# A target maximum gap near the Fermi level among aluminium-doped crystals

Which of 12 aluminium-doped crystals has a maximum gap near the Fermi level of 2.9 eV, within 0.2 eV? The maximum gap near the Fermi level is calculated with PBEsol in VASP for one candidate at a time.

Earlier calculations provide the distance to the site's neighbours for every candidate, as collected in the following table.

| candidate | crystal structure | defect | mean distance to neighbours (Å) |
|---|---|---|---|
| CdSnO3 | R32 | Al-doped, cell of 30 atoms | 2.017 |
| MgZnCdO3 | Cm | Al-doped, cell of 36 atoms | 1.800 |
| SiGeO4 | C222_1 | Al-doped, cell of 24 atoms | 1.744 |
| Mg2Zn3O5 | Cm | Al-doped, cell of 30 atoms | 1.802 |
| ZnSnO3 | R3c | Al-doped, cell of 40 atoms | 1.961 |
| Si4Ge5Sn | Cm | Al-doped, cell of 30 atoms | 2.459 |
| ZrHfGe2O8 | I-4m2 | Al-doped, cell of 36 atoms | 1.749 |
| MgZnO2 | Amm2 | Al-doped, cell of 24 atoms | 1.968 |
| ZrSiC2 | R3m | Al-doped, cell of 28 atoms | 2.107 |
| TlPbI3 | Cmcm | Al-doped, cell of 30 atoms | 2.932 |
| Ga2B3N5 | Cm | Al-doped, cell of 30 atoms | 1.848 |
| Zn5Cd3S8 | P3m1 | Al-doped, cell of 48 atoms | 2.308 |

For aluminium-doped crystals, earlier results indicate that the maximum gap near the Fermi level is mostly smaller where the distance to the site's neighbours is larger. The search uses this as a guide.

1. For Al-doped MgZnO2, the first candidate, the result is 1.6 eV.
2. With the result below the target, Al-doped SiGeO4 is chosen for its smaller distance to the site's neighbours of 1.744 Å. It gives 4.3 eV.
3. By a linear estimate from the last two results, the target corresponds to a distance to the site's neighbours of about 1.860 Å. The closest remaining candidate, Al-doped Ga2B3N5 at 1.848 Å, gives 2.8 eV.

Since this is within the tolerance of the target value, this crystal is the one that was looked for, found after three runs.